Among 12 crystals of space group Pna2_1, the search is for a crystal with a minimum direct gap of 1.474 eV, allowing 0.200 eV. Each candidate's minimum direct gap is computed in turn with r2SCAN in VASP. Before these calculations, the structures were relaxed with a different method, PBEsol.

The candidates are listed below together with their mean atomic mass, which is known beforehand.

```
candidate  mean atomic mass (u)
MgSnN2                       43
MgSiSb2                      74
ScAlN2                       25
AlCuO2                       31
InAlN2                       42
MgSiP2                       29
MgGeN2                       31
LiNbO3                       30
LiGaS2                       35
SiO2                         20
MgSiAs2                      51
MgSiN2                       20
```

Previous results for crystals of space group Pna2_1 reveal that the mean atomic mass and the minimum direct gap tend to move in opposite directions, those with a higher mean atomic mass mostly having a smaller minimum direct gap. This helps to narrow the search.

1. The first candidate is MgSiAs2, whose minimum direct gap comes out as 1.956 eV.
2. Too high, then. Moving to a higher mean atomic mass leads to MgSiSb2 (74 u), for which the calculation returns 1.276 eV.

This crystal is therefore the one sought, and the search ends here.